The task is to identify, from 10 crystals that contain barium, a crystal whose maximum zone-centre phonon frequency without LO shift equals 364 cm⁻¹ within 20 cm⁻¹. I proceed candidate by candidate, calculating the maximum zone-centre phonon frequency without LO shift with MACE-MPA-0 in MACE. The table below gives the volume per atom for each candidate, as obtained in earlier calculations.

| candidate | structure | volume per atom (Å³) |
|---|---|---|
| Ba2MoPbO6 | P4/mmm | 15.99 |
| Ba4CaSn5O15 | P4/mmm | 14.40 |
| BaPt4Si4 | I4/m | 18.94 |
| BaLaBiH8 | C2 | 14.41 |
| BaSrZrPbO6 | F-43m | 15.55 |
| Ba2TaAsO6 | Fm-3m | 14.70 |
| Ba2NdIn | Heusler | 39.91 |
| Ba2MgI2Cl4 | I4/mmm | 37.98 |
| BaZr2PbO6 | Pm | 15.38 |
| Ba2ZrPbO6 | I4/m | 15.85 |

Earlier results for crystals that contain barium show that those with a larger volume per atom mostly have a lower maximum zone-centre phonon frequency without LO shift. I use this to guide the choice of the next candidate. A first calculation, for Ba2TaAsO6, gives 719 cm⁻¹. This is too high, so I turned to a crystal with a larger volume per atom: BaPt4Si4, whose volume per atom is 18.94 Å³. It gives 370 cm⁻¹. The search is over: this is the crystal that meets the target of 364 cm⁻¹.